Calculations with MS2 in GPAW 26.7.0 determine the biaxial strain in the (100) plane that brings the band gap of YScGa4N6 (Cm) to 2.717 eV within 0.010 eV. Crystal structures relaxed with r2SCAN before these calculations. Only the settings -1.6, -0.8, 0, +0.8 and +1.6 % are available for runs.

First run at -1.6 % gives 2.838 eV. The first run used the extreme setting, and its value was too high, so only settings on one side remain. Next is -0.8 %, giving 2.837 eV. Still short of the target after a step the right way. At 0 %, further on, the result is 2.796 eV. The last two runs, joined by a straight line, put the target near +1.54 %. At +1.6 %, the closest setting available: 2.638 eV. A straight line through the last two runs reaches the target at about +0.80 %. The nearest available setting, +0.8 %, gives 2.717 eV. The search is complete after five runs, as this result lies within tolerance.

Each run above, listed in sequence:

<table>
<tr><th>strain (%)</th><th>band gap (eV)</th></tr>
<tr><td>-1.6</td><td>2.838</td></tr>
<tr><td>-0.8</td><td>2.837</td></tr>
<tr><td>0</td><td>2.796</td></tr>
<tr><td>1.6</td><td>2.638</td></tr>
<tr><td>0.8</td><td>2.717</td></tr>
</table>